This search looks for a crystal among 13 crystals that contain platinum whose density comes to 10.7 g/cm³, to within 0.2 g/cm³. Each is calculated in turn with PBE in the unnamed code. Mean atomic mass is already known for all candidates:

```json
[
  {"candidate": "Mn5Pt2Re", "structure": "P4/mmm", "mean atomic mass (u)": 106},
  {"candidate": "Fe4NiPd3Pt4", "structure": "P1", "mean atomic mass (u)": 115},
  {"candidate": "PdPt5Si3", "structure": "C2", "mean atomic mass (u)": 130},
  {"candidate": "Fe2Co2Ni2PdPt", "structure": "R3m", "mean atomic mass (u)": 81},
  {"candidate": "PdPt5Si5Ge", "structure": "Pm", "mean atomic mass (u)": 108},
  {"candidate": "Pt6Si5Ge", "structure": "Pm", "mean atomic mass (u)": 115},
  {"candidate": "FeCuAuPt", "structure": "Pmm2", "mean atomic mass (u)": 128},
  {"candidate": "TiPt2Si", "structure": "Pmc2_1", "mean atomic mass (u)": 117},
  {"candidate": "Fe5Co2Pt3", "structure": "P4/mmm", "mean atomic mass (u)": 98},
  {"candidate": "FeCo4Pt3", "structure": "I4/mmm", "mean atomic mass (u)": 110},
  {"candidate": "CoPtIrRuSi8", "structure": "Pmm2", "mean atomic mass (u)": 64},
  {"candidate": "Co4PtGe", "structure": "P-6m2", "mean atomic mass (u)": 84},
  {"candidate": "InPt5As", "structure": "P4/mmm", "mean atomic mass (u)": 166}
]
```

Earlier results for crystals that contain platinum show that a higher mean atomic mass mostly comes with a higher density. This guides the choice of candidate.

Starting point FeCo4Pt3, result 13.9 g/cm³. This is too high, so a crystal with a lower mean atomic mass comes next: Fe2Co2Ni2PdPt, whose mean atomic mass is 81 u. It gives 10.7 g/cm³. Target met. This crystal ends the search after two runs.